## Screening films with (11-20) faces for a target ionisation energy

Which of 9 films with (11-20) faces reaches an ionisation energy of 5.54 eV, within 0.20 eV? To answer this, I computed the ionisation energy of one candidate at a time with TPSS in VASP. The structures used here had been relaxed with PBEsol in advance. From earlier calculations, I compiled the band gap of all candidates, as listed below.

| candidate | crystal structure | film | band gap (eV) |
|---|---|---|---|
| Ag2IBr(11-20) | R3m | 8.9 Å | 1.90 |
| Al2Ga4SbAsP4(11-20) | – | 8 Å, As at the surface | 1.03 |
| GaIn4Sb2P3(11-20) | R3m | 6.4 Å | 0.41 |
| KNaPtC2(11-20) | – | 10 Å, Na at the surface | 0.31 |
| RbKPtC2(11-20) | – | 10 Å, Rb at the surface | 0.77 |
| BN(11-20) | wurtzite | 12.7 Å | 4.16 |
| CdHg2S3(11-20) | P3m1 | 8.3 Å | 1.15 |
| Ge4SnTe4Se(11-20) | R3m | 8.4 Å | 0.60 |
| CsKPtC2(11-20) | – | 10 Å, Cs at the surface | 0.88 |

For films with (11-20) faces, previous results indicate that the ionisation energy is mostly higher when the band gap is larger. This guided my selection. I started the search with CsKPtC2(11-20), whose ionisation energy came out as 1.74 eV. That is too low. Moving to a larger band gap, I calculated Ag2IBr(11-20), whose band gap is 1.90 eV, and found 5.91 eV. This is too high, so I turned to a crystal with a smaller band gap: CdHg2S3(11-20), whose band gap is 1.15 eV. It gave 5.67 eV. The crystal thus meets the criterion, and the search was complete after three runs.